**A search through crystals of space group P-3m1 for a specific mean nearest-neighbour distance**

Out of 13 crystals of space group P-3m1, the goal is one with a mean nearest-neighbour distance of 2.39 Å, within 0.03 Å. Candidates are calculated one after another with MACE-MPA-0 in MACE 0.3.16. Here are the candidates with their mean atomic mass, which is known beforehand.

\begin{tabular}{lr}
\hline
candidate & mean atomic mass (u) \\
\hline
GaAlAs2 & 61.6 \\
Al3Pd2 & 58.8 \\
Nb6CN2 & 66.4 \\
Mn3Ga2Co6Ge & 60.9 \\
LuGa2InO6 & 52.5 \\
Zr2CN4 & 35.8 \\
WMo2O9 & 43.3 \\
Ni2Ru3 & 84.1 \\
Sn3Te2Se & 115.1 \\
Ba3Zr2PbO9 & 63.0 \\
V2Co3Si4 & 43.4 \\
HfV2O6 & 41.8 \\
Ti2InN3 & 42.1 \\
\hline
\end{tabular}

Among crystals of space group P-3m1, a higher mean atomic mass has mostly gone together with a larger mean nearest-neighbour distance in earlier results, and we can use that to pick candidates.

1. The first candidate is Zr2CN4, and its mean nearest-neighbour distance comes out at 1.73 Å.
2. We are below the target, so I chose Ni2Ru3, which has a higher mean atomic mass (84.1 u). The calculation gives 2.44 Å.
3. We are above the target, so I chose Nb6CN2, which has a lower mean atomic mass (66.4 u). The calculation gives 2.18 Å.

Here is where things stand after three runs: no match. The rule we searched by, together with what the runs gave, puts the mean atomic mass of the wanted crystal somewhere from 66.4 u to 84.1 u. None of the remaining untried candidates sits in that range. Of everything computed, Ni2Ru3 came nearest, with 2.44 Å.